## Locating the pressure that gives Mn2CoIr (C2/m) a chosen lattice parameter a

This brief seeks the pressure that brings the lattice parameter a of Mn2CoIr (C2/m) to 8.315 Å within 0.003 Å, using PBEsol in GPAW 26.7.0. Calculations are restricted to 0, 2.5, 5 and 7.5 GPa, with no values in between.

A first run at 0 GPa yields 8.337 Å. 5 GPa is chosen next because the value is too high and pressure usually shortens the lattice parameters. It gives 8.296 Å.

A straight line through the last two runs reaches the target at about 2.7 GPa. The nearest available setting is 2.5 GPa, which gives 8.315 Å. That meets the target of 8.315 Å within the tolerance, and the search stops after three runs.

The complete set of runs, listed in the order performed, is as follows.

```
pressure (GPa)  a (Å)
0               8.337
5               8.296
2.5             8.315
```